This section determines, by calculation with MACE-MPA-0 in MACE, the biaxial strain in the (001) plane that gives Al5GaP3N3 (Cm) a volume per atom of 14.894 Å³ to within 0.020 Å³. At settings other than -1, -0.5, 0, +0.5 and +1 %, no runs could be done.

The search begins at 0 %, where the result is 15.053 Å³. It is known that stretching a crystal usually gives it more volume. With the current value too high, the search therefore moves to -0.5 %, where the result is 14.969 Å³. A straight line fitted through the two latest points meets the target near -0.95 %. The closest setting available, -1 %, yields 14.885 Å³. Since this value satisfies the tolerance, the search terminates after three runs.